### Adjusting pressure to set the minimum direct gap of Cs2CaSnBr6 (P4/mmm)

The aim was a minimum direct gap of 1.292 eV for Cs2CaSnBr6 (P4/mmm), with a tolerance of 0.020 eV, reached by varying the pressure. All runs were done in GPAW at the PBE level. Runs were available for 0, 0.5, 1 and 2 GPa, and only for these.

Starting at 0.5 GPa, the calculation returned 1.243 eV.
The first value fell short of the target, and a second run at 1 GPa was needed to find the direction. It gave 1.161 eV.
Taking a straight line through the previous two runs, the target lay at about 0.20 GPa. 0 GPa was the nearest setting available and gave 1.329 eV.
No setting met the tolerance. The target of 1.292 eV lay between the results for the neighbouring settings 0 GPa and 0.5 GPa, but neither was close enough. The closest was 0 GPa, with 1.329 eV, and a straight line between the two results reached the target at about 0.22 GPa.